Effect of biaxial strain in the (111) plane on the strain normal to the plane of KNbH3 (cubic perovskite)

The aim is to find the biaxial strain in the (111) plane at which the strain normal to the plane of KNbH3 (cubic perovskite) reaches -0.5 %, within 0.1 %. This is determined by calculations with PBE in SIESTA. The admissible settings for a run are limited to -2, -1, +1 and +2 %.

At -2 %, the first run yields 1.1 %. At this stage the result was too high. It is known that a crystal that is stretched in a plane usually gets thinner across it. Accordingly, the search moved to -1 %, where the calculated value was 0.6 %. The straight line through the two most recent points crosses the target at about +1.2 %. A run at +1 %, the nearest available setting, gives -0.5 %. As this is within the tolerance of the target value, no further runs were made. The search required three runs.